The volume per atom of MgZn3O4 (Amm2) depends on the share of Zn replaced by Cd. We look for the share of Zn replaced by Cd that gives 11.970 Å³, within 0.200 Å³. For this we run PBEsol calculations in VASP 6.6.1. The runs are limited to 0, 33.3, 66.7 and 100 %.

At 66.7 %, the first run gives 13.910 Å³. The value is too high. To find the direction, we try 100 %. This gives 15.106 Å³.

A straight line through the last two runs reaches the target at about 13 %. The nearest available setting is 0 %. It gives 11.844 Å³. This value is close enough to the target. No further runs are needed.